Selection from crystals of two elements by minimum direct gap

To find which of 13 crystals of two elements reaches a minimum direct gap of 2.6 eV within 0.2 eV, the minimum direct gap is calculated for one candidate after another with WC in SIESTA 5.4.2. The structures used here come from an earlier relaxation with r2SCAN.

For all candidates, the mean atomic mass is known beforehand:

```json
[
  {"candidate": "Ag2S (Pn-3m)", "mean atomic mass (u)": 83},
  {"candidate": "GeO2 (P6_222)", "mean atomic mass (u)": 35},
  {"candidate": "Sr3As4 (Fdd2)", "mean atomic mass (u)": 80},
  {"candidate": "GeC (P3m1)", "mean atomic mass (u)": 42},
  {"candidate": "GaN (wurtzite)", "mean atomic mass (u)": 42},
  {"candidate": "Nb2O5 (Pbam)", "mean atomic mass (u)": 38},
  {"candidate": "GeC (wurtzite)", "mean atomic mass (u)": 42},
  {"candidate": "GeC (P6_3mc)", "mean atomic mass (u)": 42},
  {"candidate": "SiO2 (C2/c)", "mean atomic mass (u)": 20},
  {"candidate": "BaS (NiAs type)", "mean atomic mass (u)": 85},
  {"candidate": "Mg3As2 (Pn-3m)", "mean atomic mass (u)": 45},
  {"candidate": "CO2 (P6_222)", "mean atomic mass (u)": 15},
  {"candidate": "Sr2Ge (Pnma)", "mean atomic mass (u)": 83}
]
```

Trend from earlier results, limited to crystals of two elements: higher mean atomic mass, mostly smaller minimum direct gap. Candidates are picked accordingly. Run 1 is GaN. Its minimum direct gap is 1.9 eV. Too low. The next choice is GeO2, whose mean atomic mass is lower at 35 u. It yields 3.1 eV. Joining the last two results by a straight line, the target corresponds to a mean atomic mass near 38 u. Next is Nb2O5, at 38 u, giving 2.5 eV. The target value 2.6 eV is met by this crystal, and the search stops.